At which pressure does the lattice parameter c of IrRu6 (P-3m1) reach 29.837 Å, within 0.007 Å? This section answers the question with PBEsol calculations in Quantum ESPRESSO. The runs can only be made at the following settings: 0, 1.5, 3 and 6 GPa.

At 6 GPa, the first run gives a value of 29.724 Å.
To correct a value that is too low, we use the fact that pressure usually shortens the lattice parameters. This leads to 1.5 GPa, and the run gives 29.835 Å.
This is within the tolerance, so the search ends after two runs.